This entry searches 11 crystals of space group R3 for an elastic constant C12 of 168.8 GPa, allowing a deviation of 5.0 GPa. Each candidate is calculated separately with PBE in CP2K 2026.2.

For each of the candidates, the volume per atom is already known from previous calculations and is shown below.

<table>
<tr><th>candidate</th><th>volume per atom (Å³)</th></tr>
<tr><td>CoNi3Sn4</td><td>16.9</td></tr>
<tr><td>TiZn2GeO6</td><td>10.3</td></tr>
<tr><td>CsInPb2F6</td><td>23.0</td></tr>
<tr><td>Mg2ZrGeO6</td><td>11.1</td></tr>
<tr><td>ScInO3</td><td>13.4</td></tr>
<tr><td>HfZn2GeO6</td><td>10.9</td></tr>
<tr><td>Ti2AlCuO6</td><td>10.1</td></tr>
<tr><td>Mg2HfGeO6</td><td>11.0</td></tr>
<tr><td>Co3IrSi4</td><td>11.6</td></tr>
<tr><td>GaIn2BiO6</td><td>13.3</td></tr>
<tr><td>CsNaPb2F6</td><td>21.2</td></tr>
</table>

The selection is guided by a trend found earlier for crystals of space group R3: those with a larger volume per atom tend to have a lower elastic constant C12.

CsNaPb2F6 is calculated first and gives 29.1 GPa.

A smaller volume per atom is called for, as the last value was too low. For Ti2AlCuO6, with a volume per atom of 10.1 Å³, the calculation gives 171.1 GPa.

The search thus ends with this crystal, whose value matches the target of 168.8 GPa within the tolerance.